Using PBE in VASP 6.6.1, we calculate the minimum direct gap of 10 films that contain gallium one by one until a value of 1.65 eV, within 0.05 eV, is found. Earlier calculations give the mean nearest-neighbour distance for every candidate, as listed in the following table.

```
candidate           crystal structure                    film  mean nearest-neighbour distance (Å)
Ga2AsN(11-20)                     R3m                   3.6 Å                               2.0121
GaIn4Sb3As2(11-20)                R3m                   9.0 Å                               2.6972
Ga2AsP(100)                    Pmn2_1                   4.0 Å                               2.3425
Al4GaSbAs4(11-20)                 R3m                   8.3 Å                               2.4862
Al2GaSb2As(11-20)                P3m1                   4.3 Å                               2.5356
AlGa4Sb5(11-20)                   R3m                   8.8 Å                               2.6820
AlGa2Sb2As(010)                     –  9 Å, As at the surface                               2.5803
Al4GaP5(11-20)                    R3m                   3.9 Å                               2.3018
ScAl2GaN4(010)                     Cm                   4.9 Å                               1.8731
GaAuTe2(11-20)                    R3m                   9.1 Å                               2.6489
```

The choice of candidates follows a trend from earlier results for films that contain gallium: a larger mean nearest-neighbour distance mostly comes with a smaller minimum direct gap. As the first candidate, Al4GaP5(11-20) has a minimum direct gap of 2.29 eV. Since the result exceeds the target, the next candidate has a larger mean nearest-neighbour distance. This is GaAuTe2(11-20) (2.6489 Å), which gives 0.82 eV. A straight line through the two most recent results meets the target at a mean nearest-neighbour distance near 2.4529 Å. The nearest remaining candidate, Al4GaSbAs4(11-20) with 2.4862 Å, gives 1.28 eV. Linear estimation from the last two results points to a mean nearest-neighbour distance of about 2.3553 Å. We take Ga2AsP(100), whose mean nearest-neighbour distance of 2.3425 Å is the closest available, and obtain 1.91 eV. The search ended without a match. The results so far and the rule that guided the search place the wanted crystal at a mean nearest-neighbour distance between 2.3425 Å and 2.4862 Å, but none of the untried candidates falls in that range. The closest value came from Ga2AsP(100), at 1.91 eV.